Among 12 crystals that contain boron, one with a formation energy of -0.48 eV/atom, within 0.06 eV/atom, was to be found. Candidates were calculated one at a time with rev-vdW-DF2 in CP2K. Known values of the mean atomic mass for all candidates are listed below.

| candidate | structure | mean atomic mass (u) |
|---|---|---|
| NbB2 | P6/mmm | 38 |
| YB2 | P6/mmm | 37 |
| Al3GaInB3N8 | Pm | 26 |
| B2SbN | C2/m | 39 |
| HgSnB2C | Pmn2_1 | 71 |
| AlBCS | P3m1 | 20 |
| B2Te5 | I4/m | 94 |
| In2B2SbN3 | Cm | 52 |
| AlGaBN3 | P3m1 | 25 |
| HgGeB2C | Pmn2_1 | 61 |
| GaIn2BAs4 | I-4 | 76 |
| B2SbN | P-6m2 | 39 |

For crystals that contain boron, a higher mean atomic mass has been found in earlier results to go mostly with a higher formation energy. The choice was guided by this. First, B2SbN (P-6m2) was calculated, with a result of 1.57 eV/atom. The result exceeded the target, and AlGaBN3, whose mean atomic mass was 25 u, was chosen for its lower mean atomic mass. It gave -0.45 eV/atom. The tolerance is met, so this is the crystal that was being looked for.